The question addressed by these PBEsol calculations in VASP is at which share of In replaced by Al the lattice parameter c of In2AsP (Pmn2_1) equals 5.87 Å, within a tolerance of 0.02 Å. Only the settings 0, 25, 50, 75 and 100 % were available for the runs.

Starting from 100 %, the first result is 5.57 Å. The opening run sat at one end of the available settings, and the value it produced was too low. The remaining candidates all lie on one side, so 50 % comes next. Its result is 5.76 Å.

From the last two runs, a linear estimate puts the target at about 21 %. The closest setting available is 25 %, and there the result is 5.86 Å. The value is close enough to the target, and the search ends after three runs.